The aim here is to find the biaxial strain in the (001) plane for which KSbS2 (C2/c) has a volume per atom of 31.697 Å³, within 0.060 Å³, using MACE-MPA-0 calculations in MACE 0.3.16. Runs are limited to -0.75, 0, +0.75 and +1.5 %, and no intermediate settings are available.

The first run, at 0 %, gives 31.349 Å³.

So far the value is too low. It is known that stretching a crystal usually gives it more volume. The search therefore moves to +1.5 %, which gives 32.090 Å³.

Drawing a straight line through the two most recent points gives about +0.70 % for the target. The closest setting we can use is +0.75 %, and it yields 31.718 Å³.

This agrees with the target of 31.697 Å³ within the tolerance, and the search ends after three runs.